### Screening crystals that contain gallium by volume per atom

Among 11 crystals that contain gallium, we seek one with a volume per atom of 9.7 Å³ within 0.5 Å³. The calculations use PBEsol as implemented in VASP, one candidate at a time.

Each candidate is listed with its known mean atomic mass.

\begin{tabular}{lrr}
\hline
candidate & structure & mean atomic mass (u) \\
\hline
SrAl2Ga2 & Imm2 & 56 \\
Hf4AlGaPt2 & Pmmm & 150 \\
Al3Ga3InP7 & Cm & 44 \\
Al2GaInN4 & P2/m & 37 \\
AlGaO3 & cubic perovskite & 29 \\
Ti3GaN4 & P3m1 & 34 \\
Ga3Sb2AsN2 & Cm & 69 \\
GaIn2As3 & Cmcm & 87 \\
ZnGa4As4S & R3m & 68 \\
Al7Ga & Cmmm & 32 \\
ScGa3In2N6 & P31m & 47 \\
\hline
\end{tabular}

Previous results on crystals that contain gallium indicate that the volume per atom is mostly larger where the mean atomic mass is higher. The search relies on this trend.

1. Hf4AlGaPt2 is calculated first. The result is 17.6 Å³.
2. The value lies above the target, so we move to a lower mean atomic mass. GaIn2As3 has 87 u and gives 25.4 Å³.
3. The result for GaIn2As3 moved away from the target, against the rule of thumb. The mean atomic mass is therefore not the only factor. The search continues. Since the value is above the target, we try Al7Ga, with a lower mean atomic mass of 32 u. This gives 16.3 Å³.
4. This exceeds the target. The next candidate has a lower mean atomic mass. We choose AlGaO3, with 29 u, which yields 9.6 Å³.

This crystal is therefore the one sought, and the search ends.